Search among crystals of space group Pm for a wanted mean nearest-neighbour distance

Here the question is which of 10 crystals of space group Pm reaches a mean nearest-neighbour distance of 1.970 Å within 0.030 Å, answered by calculating one candidate at a time with PET-MAD-S 1.6 in UPET 0.3.1. For each candidate, the known mean atomic mass is given in the following table.

| candidate | mean atomic mass (u) |
|---|---|
| CoNi3Si4 | 43.4 |
| Al2GaInP4 | 45.3 |
| ZnHg3SeS3 | 105.3 |
| Si8Ge6Sn3Pb3 | 81.9 |
| Sb2As2Te5Se | 111.0 |
| Si4GeSnPbC5 | 47.6 |
| GeSn2N4 | 52.3 |
| InCuSeS | 72.3 |
| TiPtIr2Si4 | 92.5 |
| In8Sb3P5 | 89.9 |

The choice of candidates was guided by earlier results for crystals of space group Pm, in which those with a higher mean atomic mass mostly show a larger mean nearest-neighbour distance.

The search opens with TiPtIr2Si4, whose mean nearest-neighbour distance comes out at 2.431 Å. As the value is above the target, Si4GeSnPbC5 is chosen next for its lower mean atomic mass of 47.6 u, and it gives 1.965 Å. This crystal is therefore the one sought, and the search ends here.